Locating the pressure at which AlP (zinc blende) reaches the wanted band gap

We look for the pressure that gives AlP (zinc blende) a band gap of 1.39 eV, to within 0.01 eV, using PBEsol in GPAW. We can run the calculations only at 0, 1.5, 3 and 6 GPa.

At 6 GPa the calculation returns 1.33 eV.

The first run uses a setting at the edge of the range and falls short. With settings left on one side only, the search moves to 3 GPa, which yields 1.39 eV.

That is within the tolerance. The search takes two runs in total.